A target surface energy among films with (11-20) faces

Task: among 11 films with (11-20) faces, find one whose surface energy is 1.415 J/m², within 0.070 J/m². The surface energy comes from SevenNet-l3i5+D3(BJ) calculations in SevenNet, done one at a time.

The mean nearest-neighbour distance of each candidate is known from earlier calculations:

| candidate | crystal structure | film | mean nearest-neighbour distance (Å) |
|---|---|---|---|
| Ba2PCl(11-20) | R-3m | 9.2 Å | 3.0840 |
| CsGeCl3(11-20) | R3m | 11.6 Å | 2.6251 |
| RbSbF6(11-20) | R-3 | 11.6 Å | 2.0422 |
| MgGeN2(11-20) | P3m1 | 9.6 Å | 1.8689 |
| CdS(11-20) | wurtzite | 10.5 Å | 2.5063 |
| ScGaIn2N4(11-20) | R-3m | 4.8 Å | 2.1081 |
| AlGa2N3(11-20) | P3m1 | 9.5 Å | 1.8841 |
| Sc2O3(11-20) | R3m | 6.8 Å | 1.9888 |
| BaAgBi(11-20) | P6_3/mmc | 9.8 Å | 3.0393 |
| GdY2N3(11-20) | P-3m1 | 3.4 Å | 2.1733 |
| GaAlAs2(11-20) | P3m1 | 4.0 Å | 2.4141 |

For films with (11-20) faces, earlier results show that the surface energy is mostly lower where the mean nearest-neighbour distance is larger. This helps in choosing which candidate to try.

For a start, BaAgBi(11-20) is taken. Its surface energy is 0.728 J/m². Too low. The search moves to a smaller mean nearest-neighbour distance and takes CsGeCl3(11-20) (2.6251 Å). Its result is 0.165 J/m². The rule of thumb fails for CsGeCl3(11-20), whose result moved away from the target. The mean nearest-neighbour distance is only part of the picture. The search goes on. Since the value is too low, MgGeN2(11-20) is chosen next for its smaller mean nearest-neighbour distance, 1.8689 Å. It gives 1.413 J/m². That settles it: this is the crystal that was looked for.